### Finding a crystal with a set Young's modulus among crystals of space group P-6m2

Candidates: 12 crystals of space group P-6m2. Target Young's modulus: 176.90 GPa, within 7.00 GPa. Method: SevenNet-0 in SevenNet, one candidate at a time.

Known values of the mean nearest-neighbour distance, from earlier calculations, are as follows:

```
candidate	mean nearest-neighbour distance (Å)
NbIr6Mo	2.7239
Hf4AlGaC2	2.4529
VMnZnAl9	2.6175
Na6BiSb	3.1544
VMo2N3	2.1331
Sc2AlInO6	2.0160
Mg4ZnNi3O8	2.0380
NbRh6Mo	2.7233
Al2CuAg	2.6286
Sc2GaInO6	2.0553
Zn5Co3Ru2	2.5909
Na3BrCl2	2.8881
```

For crystals of space group P-6m2, mean nearest-neighbour distance and Young's modulus tend to move in opposite directions. Earlier results show a larger mean nearest-neighbour distance mostly paired with a lower Young's modulus. This steers the choice. Candidate one is NbRh6Mo. Result: 156.78 GPa. This undershoots. The search turns to Al2CuAg, whose mean nearest-neighbour distance is smaller at 2.6286 Å. The result is 54.91 GPa. The result for Al2CuAg moved away from the target. This goes against the rule of thumb. The mean nearest-neighbour distance alone does not decide the outcome. With the result too low, Sc2GaInO6 is chosen for its smaller mean nearest-neighbour distance of 2.0553 Å. It yields 162.37 GPa. That is too low. The next candidate has a smaller mean nearest-neighbour distance: Sc2AlInO6, at 2.0160 Å. It gives 175.93 GPa. This crystal meets the target of 176.90 GPa. The search stops.